We want the share of Zr replaced by Sc at which ZrN (rock salt) has a lattice parameter c of 4.47 Å. A deviation of up to 0.01 Å is acceptable. The calculations use PBEsol in VASP. The calculations are limited to the settings 0, 33.3, 66.7 and 100 %.

At 33.3 %, the calculation gives 4.52 Å.

We are above the target. To find the direction, we make a second run at 100 %. It yields 4.47 Å. The tolerance is met. The search took two runs.